For HfTiPb2O6 (Pmm2), we ask which biaxial strain in the (001) plane gives a strain normal to the plane of 3.838 %, with a tolerance of 0.300 %, and answer it with PBE runs in VASP. Runs can be performed at -1.6, -0.8, +0.8 and +1.6 %, but not at any intermediate setting.

Starting at -0.8 %, we obtain 1.685 %.

The value we have is too low, and a crystal that is stretched in a plane usually gets thinner across it. This places the next run at -1.6 %, which returns 4.025 %.

The result falls within the tolerance, and no further runs are needed.

Interpolated between the runs, 3.838 % is reached at roughly -1.536 %.